Finding a crystal with a chosen volume per atom among crystals that contain silver

Using PBEsol in GPAW 26.7.0, we calculate the volume per atom of 14 crystals that contain silver, one at a time, until we find one at 16.25 Å³ within 0.40 Å³.

The following table gives the known mean atomic mass for every candidate.

| candidate | structure | mean atomic mass (u) |
|---|---|---|
| NaAl2AgTe4 | I-4 | 86.9 |
| LaAgNCl | R3m | 74.1 |
| InAgAu2 | P-6m2 | 154.2 |
| MgAg5P | P4/mmm | 84.9 |
| Ag2PdO2 | Immm | 70.8 |
| In2Ag | C2/m | 112.5 |
| In3Ag4Au | P-6m2 | 121.6 |
| MgAgSn | half-Heusler | 83.6 |
| ScAl2Ag3O6 | C2/m | 43.2 |
| LiInAgPd | F-43m | 84.0 |
| Ba2Ag2CS | P-6m2 | 89.1 |
| MgZnAgSi | F-43m | 56.4 |
| Co2Cu2Ag | C2/m | 70.6 |
| ZrAg | CsCl type | 99.5 |

Earlier results show that, for crystals that contain silver, the volume per atom is mostly larger where the mean atomic mass is higher. This is the rule we use to pick candidates.

We begin with ZrAg, which gives 19.45 Å³. The value lies above the target, so we turn to MgAgSn, whose mean atomic mass of 83.6 u is lower. It comes out at 22.21 Å³. MgAgSn did not behave as the rule of thumb suggested: its result moved away from the target. So the mean atomic mass is not the whole story, and we keep searching. We are too high, which points to a crystal with a lower mean atomic mass. With 56.4 u, MgZnAgSi fits, and it gives 16.43 Å³. With that, this crystal meets the target of 16.25 Å³, and no further candidates need checking.